**Finding a target effective hole mass among crystals of four elements**

The aim was to find which of 12 crystals of four elements had an effective hole mass of 0.828 mₑ, within 0.060 mₑ. The effective hole mass was calculated for one candidate at a time with LDA in GPAW 26.7.0. Before these calculations, all structures were relaxed with r2SCAN+rVV10.

Values of the band gap were available from earlier calculations for all candidates. They are collected in the table below.

```
candidate	band gap (eV)
Ge2BiSbTe5 (P3m1)	0.47
GeBi3SbTe7 (P3m1)	0.41
ScGe2SbSe5 (P3m1)	0.65
Sn4TeSeS2 (Pm)	0.41
Ge4SnTe4Se (R3m)	0.47
InGeBi3Se7 (P3m1)	0.51
WMo3Te5Se3 (Pm)	0.80
MgSnP2S6 (C2)	1.53
W2Mo2Se7S (P3m1)	0.54
WMo3Se3S5 (Pm)	0.79
MgZrGe2O5 (P3m1)	0.93
GeSnSeS (Pm)	0.66
```

Earlier results for crystals of four elements showed that those with a larger band gap mostly had a larger effective hole mass. This guided the choice of candidates.

First, Ge2BiSbTe5 was calculated, giving 0.107 mₑ. Since the value was too low, GeSnSeS was calculated next, as its band gap of 0.66 eV was larger. The result was 0.428 mₑ. A linear estimate from the last two results placed the target near a band gap of 0.90 eV. The closest remaining candidate was MgZrGe2O5, at 0.93 eV, which gave 3.976 mₑ. Since the value was too high, WMo3Se3S5 was calculated next, as its band gap of 0.79 eV was smaller. The result was 0.869 mₑ. The value was within the tolerance, so this crystal was taken as the result of the search.